## Finding a crystal with a chosen band gap among crystals of space group I-4

This section searches 10 crystals of space group I-4 for a band gap of 2.797 eV, with a tolerance of 0.200 eV. The band gap is calculated for each candidate in turn, with SCAN in VASP 6.6.1. The geometries come from an earlier relaxation with r2SCAN.

Already available for all candidates is the mean atomic mass, listed here:

```
candidate   mean atomic mass (u)
Hf2SiGeO8                     49
Mg4BeSe5                      50
ZnGa2S4                       48
MgCdPb2P4                     84
Al2HgS4                       55
AlPO4                         20
MgCdSn2P4                     62
Hg5Te4Se                     159
AlGaAg2Se4                    79
MgHg4Te4Se                   142
```

In earlier results for crystals of space group I-4, mean atomic mass and band gap have mostly moved in opposite directions, a higher mean atomic mass going with a smaller band gap. This helps decide which candidate to try. First, Al2HgS4 is calculated. Its band gap is 2.396 eV. That is too low, so a crystal with a lower mean atomic mass comes next: ZnGa2S4, whose mean atomic mass is 48 u. It gives 2.865 eV. Since the value is within the tolerance, this crystal is the answer, and no further crystals need to be checked.